## Screening films that contain tellurium by ionisation energy

Among 13 films that contain tellurium, the one with an ionisation energy of 5.18 eV, within 0.03 eV, is sought. The ionisation energy is calculated for one candidate at a time, with r2SCAN in the unnamed plane-wave code. For each candidate, band gap has already been calculated. The results are given in the table.

| candidate | crystal structure | film | band gap (eV) |
|---|---|---|---|
| Zn5Te3S2(11-20) | R3m | 8.2 Å | 2.297 |
| Ag2SiTe3(010) | Cmc2_1 | 7.6 Å | 1.314 |
| MgCd4Te4S(010) | Cm | 6.9 Å | 2.127 |
| Zn2CdHg2Te5(010) | Imm2 | 6.7 Å | 1.310 |
| ZnHg2Te3(010) | Imm2 | 13.3 Å | 0.923 |
| Zn2CdTe3(100) | I-4m2 | 11.0 Å | 1.935 |
| ZnCdTe2(010) | Cm | 4.4 Å | 2.567 |
| Mg2TeSe(10-10) | – | 7 Å, Se at the surface | 2.153 |
| SnPbTeS(11-20) | R3m | 6.6 Å | 0.567 |
| ZnHgTeSe(11-20) | P3m1 | 6.4 Å | 1.822 |
| Zn4CdTe4Se(100) | Imm2 | 6.4 Å | 2.053 |
| MgCdTe2(11-20) | P3m1 | 4.6 Å | 3.066 |
| ZnBe3Te2S2(11-20) | R3m | 9.6 Å | 2.176 |

For films that contain tellurium, earlier results indicate that band gap and ionisation energy mostly rise together. The candidates are chosen with this in mind. The search begins with Zn5Te3S2(11-20). It gives 5.69 eV. The result is too high. A smaller band gap is therefore sought. Ag2SiTe3(010) is chosen (1.314 eV), and it gives 5.36 eV. A straight line through the last two results puts the target at a band gap of about 0.778 eV. Of the crystals left, ZnHg2Te3(010) comes nearest, with 0.923 eV. It gives 5.17 eV. With this crystal, the search is complete after three runs.